Target: a mean nearest-neighbour distance of 2.6770 Å for YAgTeS (Pmm2), within 0.0010 Å. The setting to vary is the biaxial strain in the (001) plane. All runs use r2SCAN in VASP. The search is limited to -2, -1, 0, +1 and +2 %. Runs cannot be made at any other setting.

The opening run uses 0 %. It yields 2.6700 Å. So far the result is too low. Since stretching a crystal usually moves its atoms apart, the search moves to +1 %. That run gives 2.6774 Å. The target is met. The search ends here, after two runs.